Which of these 10 crystals that contain indium has a band gap of 1.182 eV, within 0.100 eV? We'll check them one by one, using PBE0 in VASP 6.6.1. The geometries here were relaxed with PBEsol first. These calculations used them as they were. What we know going in is the mean atomic mass of every candidate:

```
candidate            mean atomic mass (u)
In2CS (P3m1)                        68.43
Al2In5As6P (Imm2)                   79.18
InP (wurtzite)                      72.90
GaIn2Sb3 (I-4m2)                   110.77
Ba3In2O5F2 (I4/mmm)                 63.30
AlGa3In2P6 (P3m1)                   54.30
Al3Ga2In2P7 (I-4m2)                 47.63
ScAlGaInO6 (Cm)                     35.25
Ga2In3As5 (Imm2)                    85.85
Al2In3As5 (Imm2)                    77.30
```

In crystals that contain indium, earlier results link the two the other way round. A higher mean atomic mass mostly means a smaller band gap. We let that steer the choice. Start with Al3Ga2In2P7. It comes out at 2.910 eV. Above target. Next is InP, whose mean atomic mass is higher, at 72.90 u. We get 2.196 eV. From the last two points, a straight line gives a mean atomic mass of roughly 108.79 u. GaIn2Sb3 is closest among the rest, at 110.77 u. We get 0.924 eV. The value is too low, so we move to a lower mean atomic mass. We take Ga2In3As5 (85.85 u) and get 1.221 eV. This crystal fits. The search ends here.